**Strain along [001] under uniaxial stress required for a given transverse strain of Ba2TiSnO6 (Fm-3m)**

For Ba2TiSnO6 (Fm-3m), the strain along [001] under uniaxial stress is sought at which the transverse strain equals −0.663 % within 0.070 %. All runs use rigid-ion Morse in LAMMPS 22 Jul 2025. Runs exist for -2, -1, +1 and +2 % only.

Starting at +1 % yields −0.321 %.

Given that a crystal that is stretched in one direction usually shrinks across it, and that the present result is too high, the search continues with +2 %. The value there is −0.629 %. That result meets the target of −0.663 % within the tolerance, so no further runs are needed.